Among crystals that contain aluminium: finding a crystal with a given bulk modulus

The task was to find a crystal with a bulk modulus of 101.48 GPa, within 4.00 GPa, among 12 crystals that contain aluminium. Calculations used SevenNet-0 in SevenNet, one crystal after another. The table shows the volume per atom of the candidates, as found in earlier calculations.

| candidate | volume per atom (Å³) |
|---|---|
| AlN (zinc blende) | 10.6 |
| Al5Cu4Ag (Cm) | 14.8 |
| AlCuAg (half-Heusler) | 17.5 |
| Al2GaInO6 (R32) | 10.2 |
| Al3CoNi3Pt (Pm) | 12.2 |
| CaZrAl2O6 (P4/mmm) | 10.1 |
| MnAlSi (P4/nmm) | 13.9 |
| La3Al2FeO9 (P4/mmm) | 11.5 |
| AlGaIn3P5 (C222_1) | 24.0 |
| Sc2AlGaO6 (P-6m2) | 11.0 |
| Al6Co2NiRu3 (P-3m1) | 12.7 |
| Al2CoRu (P4/mmm) | 12.7 |

We relied on a trend seen in crystals that contain aluminium. Where the volume per atom was larger, the bulk modulus was mostly lower. The next candidate was picked on that basis. The first candidate was CaZrAl2O6. Its bulk modulus came out as 200.04 GPa. That was too high. So a crystal with a larger volume per atom came next: AlCuAg, with 17.5 Å³. It gave 95.38 GPa. This was too low. We picked MnAlSi, with a smaller volume per atom of 13.9 Å³. The result was 133.45 GPa. Above the target. A crystal with a larger volume per atom was needed. We took Al5Cu4Ag (14.8 Å³), which gave 103.40 GPa. The crystal matched the target. We stopped here.